The aim was to find the biaxial strain in the (0001) plane at which the density of AlAgTe2 (P-3m1) reached 6.20 g/cm³, within 0.01 g/cm³. Calculations with PBE in VASP were used. Runs were possible only at -1.5, 0, +1.5 and +3 %.

The search started at 0 %, which gave 6.38 g/cm³. It is known that stretching a crystal usually lowers its density. Because the current value was too high, +3 % was chosen next. It gave 6.20 g/cm³. That met the target of 6.20 g/cm³ within the tolerance, which closed the search.